Step by step: choosing the biaxial strain in the (0001) plane for a wanted volume per atom in ReMoTe2S2 (P3m1)

Using PBE+D3(BJ) in GPAW, we will search for the biaxial strain in the (0001) plane at which the volume per atom of ReMoTe2S2 (P3m1) comes to 20.318 Å³, allowing a deviation of 0.030 Å³. For this question, the allowed settings are -0.8, 0, +0.8 and +1.6 %. A run at any other setting is not possible.

The first calculation, at 0 %, gives 19.887 Å³. So far the value is too low. Since stretching a crystal usually gives it more volume, the next setting should lie on the side this points to, so we try +1.6 %. It gives 20.301 Å³. That is within the tolerance of the target, so the search is finished.